The aim was to identify which of 9 crystals of space group P3m1 that contain phosphorus had an estimated Vickers hardness of 6.18 GPa within 0.40 GPa. Candidates were calculated one after the other with PET-MAD-S 1.6 in UPET 0.3.1. Earlier calculations had provided the bulk modulus for every candidate, as summarised in the following table.

| candidate | bulk modulus (GPa) |
|---|---|
| Al5In3P8 | 75.2 |
| AlB3AsP3 | 118.7 |
| B3P2N | 203.1 |
| Ga3AsPN | 92.4 |
| Ga3As2P | 67.4 |
| GaIn2Sb2P | 49.7 |
| AlInP2 | 72.2 |
| Al2PN | 122.8 |
| In3SbP2 | 55.6 |

For crystals of space group P3m1 that contain phosphorus, earlier results indicated that the estimated Vickers hardness was mostly higher when the bulk modulus was higher. The choice of candidates followed this trend.

The first candidate was GaIn2Sb2P, with a calculated estimated Vickers hardness of 3.76 GPa.

Since the value fell short of the target, the next candidate was chosen with a higher bulk modulus. The calculation for Ga3As2P (67.4 GPa) yielded 6.50 GPa.

This crystal was accordingly the one sought, and no further candidates were examined after two runs.